### Choosing the share of S replaced by As for a set distance to the site's neighbours in ZrSn2SeS5 (P3m1)

At which share of S replaced by As does the distance to the site's neighbours of ZrSn2SeS5 (P3m1) reach 2.8221 Å, within 0.0100 Å? Calculations with PBE+D3(BJ) in the unnamed plane-wave code answer this. The available settings are limited to 0, 2.86, 5 and 20 %.

The first run is at 0 % and gives 2.5877 Å. The first run used an end setting. Its result is too low. So the remaining candidates all lie on one side. The run at 2.86 % comes next. It yields 2.6765 Å. Joined by a straight line, the last two runs reach the target at about 7.5 %. So the next run is at 5 %, the nearest setting available. It gives 2.7334 Å. The result is still short of the target, though it moved the right way. The next run, at 20 %, gives 2.8237 Å. This meets the target of 2.8221 Å. The search took four runs.